For Rb2LaAgCl6 (Fm-3m), the biaxial strain in the (110) plane is to be found at which the strain normal to the plane comes to -0.90 %, with a tolerance of 0.20 %. The runs are done with PBEsol in VASP. Only the settings -1.5, -0.75, +0.75 and +1.5 % can be used for the runs.

First, +1.5 % is tried. This gives -1.88 %.

It is known that a crystal that is stretched in a plane usually gets thinner across it. With the current value too low, the search was therefore moved to +0.75 %, which gave -0.97 %.

Since the tolerance is satisfied, the search stops at this point, after two runs.